### On the biaxial strain in the (001) plane at which HfNbPb2O6 (P4/mmm) attains a set mean nearest-neighbour distance

The search concerns HfNbPb2O6 (P4/mmm): which biaxial strain in the (001) plane gives a mean nearest-neighbour distance of 2.1872 Å, within 0.0010 Å? It is carried out with PBEsol in VASP 6.6.1. Calculations are possible at -1.5, -0.75, 0, +0.75 and +1.5 % and at no other setting.

At 0 %, the first result is 2.1936 Å. So far the result is too high. It is known that stretching a crystal usually moves its atoms apart. The next setting was therefore -1.5 %, which gave 2.1762 Å. A linear estimate from the last two runs puts the target near -0.55 %. The closest setting available is -0.75 %, which gives 2.1871 Å. With this, the target of 2.1872 Å is matched within the tolerance. The search ends here.